**Finding the share of C replaced by Ga that gives Ge7SnC4 (Cm) the wanted lattice parameter b**

Using PBEsol in the unnamed plane-wave code, I search for the share of C replaced by Ga at which the lattice parameter b of Ge7SnC4 (Cm) equals 3.497 Å, within 0.002 Å. For this question, I am limited to 0, 8.33, 12.5 and 25 %.

My first run is at 0 %. The result is 3.476 Å.

At the extreme setting I started from, the result was too low. With just one direction left open, 8.33 % is next, and it gives 3.497 Å. This result lies within the tolerance of the target value, so no further run is needed.